The task: find, among 12 crystals that contain zinc, a crystal whose minimum optical phonon frequency comes within 2.0 cm⁻¹ of 61.7 cm⁻¹. UPET 0.3.1 computes one candidate after the other with PET-MAD-S 1.6.

Earlier work has calculated the bulk modulus for all candidates. The table lists them.

| candidate | structure | bulk modulus (GPa) |
|---|---|---|
| Lu6ZnSnC2 | P4/mmm | 97 |
| ZnGeN2 | R3m | 159 |
| ZnHgSeS | P3m1 | 57 |
| Zn2Cd3Se2S3 | Cm | 60 |
| ZnCu2PbS4 | Ama2 | 52 |
| Li3Zn2Bi2 | C2/m | 33 |
| Zn3Cd4Te6Se | Cm | 42 |
| Y3ZnN | Pm-3m | 77 |
| Mg2Zn3CdTe6 | P3m1 | 40 |
| K2ZnCdSb2 | P-6m2 | 25 |
| ZnHgS2 | P6_3mc | 63 |
| BaZnPdSb2 | P4/nmm | 59 |

For crystals that contain zinc, earlier results link the two properties: where the bulk modulus is higher, the minimum optical phonon frequency is mostly higher too. That pattern steers the search.

The first candidate is ZnHgS2, and its minimum optical phonon frequency comes out at 20.8 cm⁻¹. Since the value lies below the target, we choose Lu6ZnSnC2 for its higher bulk modulus, 97 GPa. Its result is 61.7 cm⁻¹. The result meets the target of 61.7 cm⁻¹, so this crystal is the answer.